Which of 8 crystals that contain yttrium comes to an effective hole mass of 2.51 mₑ, within 0.06 mₑ, was determined through successive PBE calculations in VASP 6.6.1, one candidate per run. The crystal structures used in these calculations had previously been relaxed with r2SCAN.

The candidates and their band gap, as known from earlier calculations, are set out below.

| candidate | band gap (eV) |
|---|---|
| La2YNbO7 (Ama2) | 3.044 |
| LaY5Nb2O14 (C2/m) | 3.003 |
| LuYSi2O7 (C2) | 4.843 |
| Y2O3 (P2_1/m) | 2.830 |
| Y3NbO7 (Cmcm) | 2.935 |
| Y2Sc2Ga2InN7 (Imm2) | 1.127 |
| La3Y3Nb2O14 (C2) | 2.940 |
| YScInN3 (I4mm) | 0.664 |

In earlier results for crystals that contain yttrium, the band gap and the effective hole mass mostly rise together, and this relation guided which candidate came next. The first candidate is Y2Sc2Ga2InN7, whose effective hole mass comes out as 0.44 mₑ. This is too low, so a crystal with a larger band gap is taken next: La2YNbO7, with a band gap of 3.044 eV. It gives 1.72 mₑ. Too low a value calls for a larger band gap, so LuYSi2O7, with 4.843 eV, follows and gives 2.51 mₑ. Its result meets the target of 2.51 mₑ within the tolerance, which identifies it as the crystal sought.